Finding the pressure that gives Ga2SbN (P3m1) a chosen volume per atom

Runs with r2SCAN in VASP 6.6.1 are used to find the pressure that brings the volume per atom of Ga2SbN (P3m1) to 17.69 Å³, within 0.20 Å³. The choice is limited to 0, 5, 10 and 15 GPa, since runs are possible only there.

Starting at 0 GPa, the value is 19.09 Å³. So far the result is too high, and pressure lowers the volume per atom. The search therefore continues with 10 GPa, giving 16.68 Å³. The last two runs, joined by a straight line, point to about 5.8 GPa. At 5 GPa, the nearest available setting, the value is 17.62 Å³. This is within the tolerance, so the search ends after three runs.